The aim is to find, among 11 crystals that contain titanium, a crystal whose volume per atom is 17.10 Å³ to within 0.20 Å³. Candidates are calculated one after another using PBEsol in Quantum ESPRESSO. For all candidates, the mean atomic mass is available in advance, as follows.

| candidate | structure | mean atomic mass (u) |
|---|---|---|
| TiMo2CN2 | P-3m1 | 46.63 |
| Ti2AlC | R3m | 33.68 |
| TiTa | R-3m | 114.41 |
| SrCaTi2O6 | Cmcm | 31.94 |
| Ti4AlSiC2 | Pm | 33.82 |
| Ti2Si3Ge | C2 | 42.10 |
| TiTa | P4/nmm | 114.41 |
| Ti2NbVPdSi3 | Pmmm | 53.78 |
| BaTi2O5 | C2 | 39.13 |
| TiAl6W | Cmmm | 49.20 |
| TiTaGe2 | Amm2 | 93.52 |

In earlier results for crystals that contain titanium, the mean atomic mass and the volume per atom mostly rise together, so that a higher mean atomic mass tends to accompany a larger volume per atom. This informs the choice of candidate. For the first candidate, TiMo2CN2, the volume per atom comes out as 9.74 Å³. Being too low, the last result points to a higher mean atomic mass. TiTa (P4/nmm), with 114.41 u, is calculated next and gives 17.15 Å³. This candidate satisfies the target within the tolerance, which completes the search after two runs.